Task: find the biaxial strain in the (100) plane at which the density of CdGeAs2 (Aem2) reaches 5.58 g/cm³, within 0.01 g/cm³. Calculations use PBEsol in GPAW. No settings other than -0.8, 0, +0.8 and +1.6 % can be run.

The first run, at 0 %, gives 5.53 g/cm³. The result so far is too low, and stretching a crystal usually lowers its density. On that basis the search continues with -0.8 %, which returns 5.58 g/cm³. The search ends here, since the result is close enough to the target. Total: two runs.